Among 12 films that contain nitrogen, we seek one whose ionisation energy is 3.505 eV, within 0.060 eV. Calculations with LDA in Quantum ESPRESSO check the candidates one at a time. These calculations start from structures that were already relaxed with PBE. The band gap of every candidate is already known from earlier calculations. Here they are.

```json
[
  {"candidate": "Sc2GaN3(10-10)", "crystal structure": "P-3m1", "film": "5.5 Å", "band gap (eV)": 1.9},
  {"candidate": "Ta3N5(001)", "crystal structure": "Cmcm", "film": "5.2 Å", "band gap (eV)": 0.8},
  {"candidate": "GaAlN2(11-20)", "crystal structure": "P3m1", "film": "9.5 Å", "band gap (eV)": 2.2},
  {"candidate": "YN(001)", "crystal structure": "rock salt", "film": "7.4 Å", "band gap (eV)": 0.3},
  {"candidate": "CdSiN2(11-20)", "crystal structure": "R3m", "film": "9.5 Å", "band gap (eV)": 0.3},
  {"candidate": "Sc2AlIn2N5(010)", "crystal structure": "Imm2", "film": "9.2 Å", "band gap (eV)": 1.0},
  {"candidate": "Al2GaP2N(100)", "crystal structure": "I-4m2", "film": "7.3 Å", "band gap (eV)": 0.8},
  {"candidate": "Ge15As2N18(0001)", "crystal structure": "–", "film": "8 Å, As at the surface", "band gap (eV)": 0.8},
  {"candidate": "Ge15P2N18(0001)", "crystal structure": "–", "film": "8 Å, P at the surface", "band gap (eV)": 0.9},
  {"candidate": "Al2BN3(100)", "crystal structure": "Cmc2_1", "film": "4.5 Å", "band gap (eV)": 1.8},
  {"candidate": "BN(11-20)", "crystal structure": "wurtzite", "film": "5.1 Å", "band gap (eV)": 3.8},
  {"candidate": "In2PN(11-20)", "crystal structure": "P3m1", "film": "7.8 Å", "band gap (eV)": 0.6}
]
```

Earlier results for films that contain nitrogen show a pattern. Those with a larger band gap mostly have a higher ionisation energy. This guides the choice of the next candidate.

For Sc2AlIn2N5(010), the first candidate, the ionisation energy is 4.547 eV. To bring the value down, we need a smaller band gap. YN(001) has 0.3 eV and gives 3.514 eV. That is close enough to 3.505 eV. The search among the crystals ends here.